**Target volume per atom of Ni2Pt2SiGe3 (Pm): scan over biaxial strain in the (010) plane**

Calculations with r2SCAN in the unnamed code were used to find the biaxial strain in the (010) plane giving Ni2Pt2SiGe3 (Pm) a volume per atom of 14.63 Å³, within 0.03 Å³. The set of settings was fixed in advance at -1.5, 0, +1.5 and +3 %, so runs could be made at these values only.

The run at +3 % came first and gave 15.01 Å³. So far the value had been too high. It is known that stretching a crystal usually gives it more volume. On that basis 0 % was chosen next, and it gave 14.65 Å³. This was within the tolerance, and the search ended after two runs.